Search among crystals that contain yttrium for a specified maximum zone-centre phonon frequency without LO shift

A maximum zone-centre phonon frequency without LO shift of 593.1 cm⁻¹, to within 20.0 cm⁻¹, is sought among 10 crystals that contain yttrium. One candidate at a time is calculated with PET-OMAD-S in UPET 0.3.1. Values of the bulk modulus are available for all candidates from earlier calculations. They are set out in the following table.

```
candidate         bulk modulus (GPa)
NaYO2 (R-3m)                      85
YGa (Cmcm)                        64
YSc2AlN4 (Pm)                    145
YAg2 (I4/mmm)                     83
YScAl2As4 (R-3m)                  86
YRu2P2 (I4/mmm)                  166
YPO4 (I4_1/amd)                  143
YCo2Si2 (I4/mmm)                 149
LuYBiAs (R3m)                     61
YSc2AlN4 (R3m)                   196
```

The choice is guided by earlier results for crystals that contain yttrium, in which the maximum zone-centre phonon frequency without LO shift is mostly higher where the bulk modulus is higher.

The first crystal calculated is YCo2Si2, with a maximum zone-centre phonon frequency without LO shift of 415.0 cm⁻¹. Too low a value calls for a higher bulk modulus, and YSc2AlN4 (R3m), with 196 GPa, is calculated next, yielding 672.9 cm⁻¹. By a straight line through the last two points, the target lies near a bulk modulus of 181 GPa. YRu2P2, with 166 GPa, comes closest and gives 449.7 cm⁻¹. On the basis of the results obtained and the rule by which the search was guided, the wanted crystal is expected to have a bulk modulus between 166 GPa and 196 GPa. No untried candidate falls within this range, and the search is therefore closed without a match. The closest result, 672.9 cm⁻¹, was obtained for YSc2AlN4 (R3m).